## Search among crystals that contain caesium for a wanted maximum zone-centre phonon frequency without LO shift

This search went through 13 crystals that contain caesium to find one with a maximum zone-centre phonon frequency without LO shift of 469.1 cm⁻¹, within 20.0 cm⁻¹, with the maximum zone-centre phonon frequency without LO shift obtained for each candidate in turn from PET-MAD-S 1.6 calculations in UPET 0.3.1.

The mean nearest-neighbour distance of each candidate was already known from earlier calculations and is listed below.

```json
[
  {"candidate": "Cs2HF (R-3m)", "mean nearest-neighbour distance (Å)": 3.055},
  {"candidate": "Cs4RbF5 (C2/m)", "mean nearest-neighbour distance (Å)": 2.919},
  {"candidate": "CsYCdN2 (P-4m2)", "mean nearest-neighbour distance (Å)": 2.514},
  {"candidate": "Cs2PtBr3F3 (Fmm2)", "mean nearest-neighbour distance (Å)": 2.465},
  {"candidate": "CsH (CsCl type)", "mean nearest-neighbour distance (Å)": 3.307},
  {"candidate": "Cs2S3 (Cmc2_1)", "mean nearest-neighbour distance (Å)": 2.630},
  {"candidate": "Cs2Mg2SbP (P4mm)", "mean nearest-neighbour distance (Å)": 3.074},
  {"candidate": "Cs2SeBrF6 (Fm-3m)", "mean nearest-neighbour distance (Å)": 2.302},
  {"candidate": "Cs2SiTe4 (P-1)", "mean nearest-neighbour distance (Å)": 2.898},
  {"candidate": "CsNaGeBr6 (F-43m)", "mean nearest-neighbour distance (Å)": 2.697},
  {"candidate": "Cs2NaCl3 (P-3m1)", "mean nearest-neighbour distance (Å)": 3.193},
  {"candidate": "Cs2CdPbH6 (Fm-3m)", "mean nearest-neighbour distance (Å)": 2.320},
  {"candidate": "CsKClF (P4/mmm)", "mean nearest-neighbour distance (Å)": 2.989}
]
```

Among crystals that contain caesium, earlier results indicated that the maximum zone-centre phonon frequency without LO shift was mostly lower where the mean nearest-neighbour distance was larger. The search was guided by this.

First, CsKClF was calculated, giving a maximum zone-centre phonon frequency without LO shift of 208.6 cm⁻¹. The result was below the target, and we moved to a smaller mean nearest-neighbour distance with Cs2S3 (2.630 Å), which gave 452.4 cm⁻¹. With this result close enough to 469.1 cm⁻¹, the search among the crystals was complete.